I search for the pressure that gives FeNiSn2 (P6/mmm) a volume per atom of 17.79 Å³ (tolerance 0.08 Å³), calculating with PET-OMat-S in UPET. Runs are possible at 0, 3, 6 and 12 GPa only, so I have to work with those points.

First run at 3 GPa: 17.30 Å³.

The value so far is too low. Since pressure lowers the volume per atom, I moved to 0 GPa, which gives 17.81 Å³.

The result matches the target of 17.79 Å³ closely enough, so I end the search.